The target was a maximum gap near the Fermi level of 3.1 eV, with a tolerance of 0.1 eV, and the candidates were 9 point defects in crystals that contain oxygen. Each run used PBE in SIESTA and covered a single candidate.

Each candidate's change in volume per atom had been calculated earlier. The values were as follows.

| candidate | crystal structure | defect | change in volume (%) |
|---|---|---|---|
| Sr5CdO6 | Pmmm | Pb-doped, cell of 24 atoms | 0.444 |
| ZrO2 | P2_1/c | S-doped, cell of 24 atoms | 4.123 |
| AuBiO3 | Ama2 | 16.7% N | -0.547 |
| La3YO6 | Cm | 16.7% N | 1.294 |
| Ca4P2O | I4/mmm | N-doped, cell of 35 atoms | 0.600 |
| HfSn3O8 | P2/m | 12.5% N | 1.796 |
| NaLiCl2O8 | Amm2 | Se-doped, cell of 24 atoms | 4.401 |
| WO3 | P4/ncc | 8.33% N | 1.274 |
| SrTiO3 | P4/mmm | Bi-doped, +1% biaxial strain in the (001) plane, cell of 30 atoms | -0.442 |

Among point defects in crystals that contain oxygen, earlier results showed that the maximum gap near the Fermi level was mostly larger where the change in volume per atom was larger. The search followed this trend.

We began with AuBiO3 with 16.7% N and obtained 0.5 eV. The last value fell short of the target, so Se-doped NaLiCl2O8, with its larger change in volume per atom of 4.401 %, was calculated next, giving 3.5 eV. According to a straight line through the two latest points, the target corresponded to a change in volume per atom near 3.741 %. We chose S-doped ZrO2, whose change in volume per atom of 4.123 % came closest, and obtained 3.1 eV. The value was close enough to 3.1 eV, and the search stopped with this crystal.